Sought: the biaxial strain in the (001) plane at which the density of Hf2Ti3NbC6 (C2/m) reaches 8.53 g/cm³, within 0.02 g/cm³. This is answered by calculations with MACE-MPA-0 in MACE. Calculations are possible at -3.6, -2.4, -1.2 and 0 % and at no other setting.

The first run is made at 0 %. Result: 8.21 g/cm³. The value so far is too low. Since stretching a crystal usually lowers its density, -2.4 % was run next. It gave 8.52 g/cm³. This result lies within the tolerance, so no further runs are needed. Total: two runs.